Which pressure gives AlN (rock salt) a band gap of 4.42 eV, to within 0.01 eV? We find out by calculating with PBE in SIESTA. The runs are limited to 0, 1.5, 3 and 6 GPa, and nothing in between.

Running first at 0 GPa, we get 4.37 eV. Starting at an end of the range, we get a value that is too low. That leaves one direction to search in. 3 GPa comes next and gives 4.48 eV. A straight line through our last two results says about 1.4 GPa. We pick 1.5 GPa, the setting nearest to it, and get 4.42 eV. Close enough: the result sits within the tolerance, so the search ends here.